Screening crystals that contain nitrogen for a target density

Which crystal should we pick? The candidates are 9 crystals that contain nitrogen. The goal is a density of 6.067 g/cm³, within 0.100 g/cm³. We compute the density of each candidate separately, with PET-MAD-S 1.6 in UPET 0.3.1. Below is the known mean atomic mass of each candidate.

```
candidate	structure	mean atomic mass (u)
Ti2NbCN2	P-3m1	38
In6PN5	P3m1	66
TaMoCN	P-6m2	76
NaHfCuN2	P-4m2	59
AlIn2SbN2	P3m1	68
AlN	rock salt	20
ScAl4Ga3N8	Pm	30
GaN	zinc blende	42
LiTaNCl	P-6m2	59
```

In earlier results for crystals that contain nitrogen, mean atomic mass and density mostly rise together. So we pick candidates by their mean atomic mass.

We start with In6PN5. The result is 6.445 g/cm³.

Too high, so the next pick has a lower mean atomic mass. That is LiTaNCl, at 59 u, and it comes out at 7.477 g/cm³.

Against expectation, LiTaNCl moved us away from the target. The mean atomic mass does not settle everything. We continue the search. Since the value exceeds the target, the next candidate should have a lower mean atomic mass. This is GaN, at 42 u, which yields 6.112 g/cm³.

This crystal is the one we were looking for.